## Share of Si replaced by Sb required for a target distance to the site's neighbours in LaTi3Si4 (Pm)

Task: find the share of Si replaced by Sb at which the distance to the site's neighbours of LaTi3Si4 (Pm) reaches 2.86 Å, within 0.01 Å. Calculations with LDA in VASP answer this. The available settings are limited to 0, 6.25, 12.5 and 25 %. No other values can be run.

Starting at 0 % gives 2.64 Å. The opening run at the end of the available range fell short of the target. With one side excluded, 6.25 % is tried next. It gives 2.80 Å. The last step went the right way but not far enough. The next run, at 25 %, gives 2.86 Å. With this result inside the tolerance, the search ends. It took three runs.

Below, the runs appear in the order in which they were made, with their results.

```
share replaced (%),mean distance to neighbours (Å)
0,2.64
6.25,2.80
25,2.86
```